### Reaching a target basal-plane phonon-limited resistivity at 300 K in Zn (hcp) by varying the biaxial strain in the (0001) plane

Which biaxial strain in the (0001) plane gives Zn (hcp) a basal-plane phonon-limited resistivity at 300 K of 7.00 μΩ cm, within 0.20 μΩ cm? We find out by calculation with r2SCAN in the unnamed code. Only the settings -1.2, 0, +1.2 and +2.4 % are open to us.

We begin at 0 %. The result is 5.53 μΩ cm.
Too low so far. We cannot yet tell which way to move. The second run, at +1.2 %, yields 6.89 μΩ cm.
This meets the target within the tolerance. The search took two runs.